Setting the pressure for a given mean nearest-neighbour distance of GeBi2Te4 (R-3m)

The mean nearest-neighbour distance of GeBi2Te4 (R-3m) is to be brought to 2.99 Å, within 0.01 Å, by choice of the pressure. Runs at several settings are calculated with rVV10 in Quantum ESPRESSO 7.5. The runs are restricted to 0, 2, 4 and 8 GPa.

A starting run at 0 GPa yields 3.09 Å.

Because pressure usually brings the atoms closer together, a value that is too high indicates on which side the next setting should lie. The setting 4 GPa was taken and yielded 3.03 Å.

A straight line through the last two runs reaches the target at about 6.7 GPa. The nearest available setting, 8 GPa, gives 2.99 Å.

This result is accepted, as it falls within the tolerance of the target. The search required three runs.